# Selecting a crystal with a set volume per atom from crystals of three elements

Which of 14 crystals of three elements has a volume per atom of 16.5 Å³, within 0.7 Å³? Candidates are calculated one at a time with rev-vdW-DF2 in CP2K. Each candidate is listed with its known mean atomic mass:

```
candidate  structure  mean atomic mass (u)
TaTlSe4        P-6m2                   117
ZrHfO4          Pmmn                    56
Tl4SeS3         Fmm2                   124
InBN2          I-42d                    38
Ti2PtMo      Heusler                    97
TiGeSb        P4/nmm                    81
CuRh2Sn      Heusler                    97
TiPdGe        P4/nmm                    76
Ca2SiO4       I4/mmm                    25
SrZrO3          Pnma                    45
Si6SnPb        P-42m                    62
AlInBi2        P-4m2                   140
HfWN2             Cm                    98
ZrHfO4         I-42m                    56
```

In earlier results on crystals of three elements, mean atomic masses and volumes per atom mostly rise together, a higher mean atomic mass going with a larger volume per atom. The search relies on this.

Run 1: ZrHfO4 (I-42m), giving 11.1 Å³.

This is too low, so the next candidate has a higher mean atomic mass: TiGeSb, with 81 u. It gives 19.5 Å³.

A straight line through the last two results puts the target at a mean atomic mass of about 72 u. Of the remaining candidates, TiPdGe comes nearest (76 u) and gives 16.3 Å³.

This crystal is the match, found after three runs.